Using BLYP+D3 in SIESTA, the formation energy is calculated for candidates from 11 crystals that contain zinc in turn until one lies within 0.070 eV/atom of −0.518 eV/atom.

Earlier calculations provide the volume per atom of all candidates. They are collected in the table below.

| candidate | volume per atom (Å³) |
|---|---|
| Mg3ZnS2O2 (Cmmm) | 14.35 |
| Mg3ZnO4 (Cmmm) | 9.62 |
| Zn2PBr (R3m) | 24.06 |
| Mg3ZnSO3 (Amm2) | 11.81 |
| Cu2ZnSnSe4 (I-4) | 23.53 |
| Mg2Zn3Cd2O7 (R3m) | 13.80 |
| MgZnSe2 (Pmc2_1) | 24.81 |
| ZnSe (wurtzite) | 23.36 |
| ZnPbTeSe (Pmm2) | 29.84 |
| MgZnSe2 (Pca2_1) | 24.79 |
| Zn5TeC2 (P-62m) | 16.89 |

To steer the search, the trend from earlier results for crystals that contain zinc is used. Where the volume per atom is larger, the formation energy is mostly higher as well. The search starts with Mg3ZnO4, which gives −2.744 eV/atom. Below target. Next is MgZnSe2 (Pmc2_1), chosen for its larger volume per atom (24.81 Å³), with the result −1.144 eV/atom. The result is too low, so the next candidate has a larger volume per atom: ZnPbTeSe, at 29.84 Å³. It gives −0.464 eV/atom. This crystal meets the target, which ends the search.